### Strain along [100] under uniaxial stress and the transverse strain of CdGeP2 (I-42d)

At which strain along [100] under uniaxial stress does the transverse strain of CdGeP2 (I-42d) reach -0.510 %, within 0.050 %? Calculations with r2SCAN in VASP 6.6.1 answer this. The calculations can be done at -1.5, -0.75, +0.75 and +1.5 % only.

A first run at -0.75 % gives 0.260 %.

A value that is too high calls for a change of setting. Since a crystal that is stretched in one direction usually shrinks across it, the change went toward +1.5 %. This gave -0.503 %.

This is within the tolerance, and the search ends.